Determination of the biaxial strain in the (001) plane required for a target mean nearest-neighbour distance in GaInSbAs (Pmm2)

The biaxial strain in the (001) plane at which the mean nearest-neighbour distance of GaInSbAs (Pmm2) reaches 2.651 Å, within 0.003 Å, was determined from PBE calculations performed with VASP. Only the settings -2.4, -1.2, 0, +1.2 and +2.4 % could be sampled in the calculations.

The search was started at +1.2 %, where 2.639 Å was found.
The value obtained so far was too low. Since stretching a crystal usually moves its atoms apart, the search moved to +2.4 %, which gave 2.652 Å.
This is within the tolerance, and the search was therefore ended.